# The band gap of HfSeO (single layer) as a function of biaxial strain in its plane

We searched for the biaxial strain in its plane that brought the band gap of HfSeO (single layer) to 1.134 eV, to within 0.010 eV, using PBEsol calculations in FLEUR MaX-R8.1. Only a fixed set of settings was available for the simulations: 0, +0.5, +1 and +2 %.

Starting at 0 %, the calculation returned 0.991 eV. Since the first run, at one end of the settings, had landed too low, the remaining candidates all lay on one side of it. The calculation at +0.5 % followed and returned 1.065 eV.

Drawing a straight line through the two latest results suggested about +0.97 %. The nearest setting, +1 %, gave 1.135 eV. With that, the target of 1.134 eV was met, and the search stopped.